We search 14 crystals of four elements for an elastic constant C13 of 102.09 GPa. The tolerance is 4.00 GPa. Candidates are calculated one after the other with MACE-MPA-0+D3(BJ) in MACE. Earlier calculations provide the following values of mean nearest-neighbour distance.

```
candidate           mean nearest-neighbour distance (Å)
ScGaIn2O6 (R3)                                     2.05
YScAl2O6 (P-3m1)                                   1.92
NaTaSO2 (P4/mmm)                                   2.24
ZnAl2SnO6 (P-3m1)                                  1.90
Mg3Zn4CdO8 (P3m1)                                  1.99
Zr2HfSiO8 (I-4)                                    1.89
LaTaGe2O8 (I-4m2)                                  1.85
Zn3Hg3SeS5 (P3m1)                                  2.42
MgCd4Te2Se3 (R3m)                                  2.69
CuSiBiS (R3m)                                      2.31
BaZrAl2O6 (P4/mmm)                                 2.01
CaTi3Pb2O9 (P4mm)                                  2.01
Al4As2PN (I-4)                                     2.12
Li2HfTeO6 (R3)                                     1.96
```

Among crystals of four elements, those with a larger mean nearest-neighbour distance mostly have a lower elastic constant C13, according to earlier results. The search uses this trend.

1. The search begins with Zn3Hg3SeS5, which gives 44.49 GPa.
2. Below the target, the search moves to a smaller mean nearest-neighbour distance and takes BaZrAl2O6 (2.01 Å). This gives 102.53 GPa.

This is the crystal sought. In total, two runs were made.